**Search over biaxial strain in the (0001) plane for a target mean nearest-neighbour distance of LaYO3 (P-3m1)**

For LaYO3 (P-3m1), the biaxial strain in the (0001) plane is varied until the mean nearest-neighbour distance comes to 2.3162 Å within 0.0007 Å. Method: LDA, program: the unnamed code. Runs are possible only at the following settings: -1.6, -0.8, 0, +0.8 and +1.6 %.

A first run at 0 % gives 2.3130 Å.
Because stretching a crystal usually moves its atoms apart, and the value obtained so far is too low, the search was moved to +0.8 %. This run gave 2.3146 Å.
The last two runs, joined by a straight line, put the target near +1.60 %. At +1.6 %, the nearest available setting, 2.3164 Å is obtained.
This is within the tolerance, and the search ends.